## Search over share of Hg replaced by Zn for a target lattice parameter a of HgS (zinc blende)

Goal: the share of Hg replaced by Zn at which the lattice parameter a of HgS (zinc blende) reaches 5.9090 Å, within 0.0300 Å. Calculations use PBEsol in VASP 6.6.1. Calculations can be done for 0, 25, 50, 75 and 100 % and for no other settings.

At 25 %, the first calculation gives 5.7515 Å. This is too low. One run does not show which way to go, so a second run is made at 50 %. It gives 5.6170 Å. The value moved away from the target. 0 %, on the other side, gives 5.8890 Å. The value is within the tolerance. The target was 5.9090 Å. Runs made: three runs.